At what biaxial strain in the (10-10) plane does MoP (WC type) reach an in-plane stress of -6.62 GPa, to within 0.60 GPa? Calculations with SevenNet-l3i5 in SevenNet 0.13.0 can settle this. You can't pick an arbitrary value here. Runs are possible only at -2, -1, +1 and +2 %.

The run at +2 % is the starting point, and it yields 6.37 GPa.

The value so far is too high. Since more stretching needs more tensile stress, the next setting to try is +1 %, and that gives 3.26 GPa.

Fitting a straight line to the last two runs suggests -2.2 %. The closest setting on offer is -2 %, and the result is -6.31 GPa.

That meets the target within the tolerance, and the search ends here.